**Selection from crystals of space group P3m1 on the basis of minimum optical phonon frequency**

Which of 16 crystals of space group P3m1 has a minimum optical phonon frequency of 43.54 cm⁻¹, within 4.00 cm⁻¹, was determined by calculating the minimum optical phonon frequency of the candidates one by one with SevenNet-l3i5+D3(BJ) in SevenNet. Values of the volume per atom are available from earlier calculations for all candidates and are collected in the following table.

| candidate | volume per atom (Å³) |
|---|---|
| Zn3In2Te6 | 30.8 |
| Zn2CdHgS4 | 22.5 |
| Al4Se3S | 24.2 |
| HfSeS | 23.0 |
| Ge2SeS3 | 19.9 |
| GaIn5Se5S | 28.3 |
| MgCd3Te2Se2 | 31.2 |
| Ga3InTe4 | 31.0 |
| HgPb2I6 | 39.6 |
| ZnPb2I6 | 37.5 |
| Ga4Se3S | 23.9 |
| Zn2PBr | 23.4 |
| MgZnSe2 | 24.4 |
| Mo4SeS7 | 17.7 |
| LaScO3 | 13.8 |
| GaIn3Te2Se2 | 31.4 |

The choice of the next candidate was based on earlier results for crystals of space group P3m1, according to which a larger volume per atom is mostly accompanied by a lower minimum optical phonon frequency. The calculation for Ga3InTe4, chosen as the first candidate, yielded 18.04 cm⁻¹. As the value was too low, MgZnSe2 was taken next because of its smaller volume per atom of 24.4 Å³. A value of 44.00 cm⁻¹ was obtained. Since this result lies within the tolerance, the search was concluded with this crystal.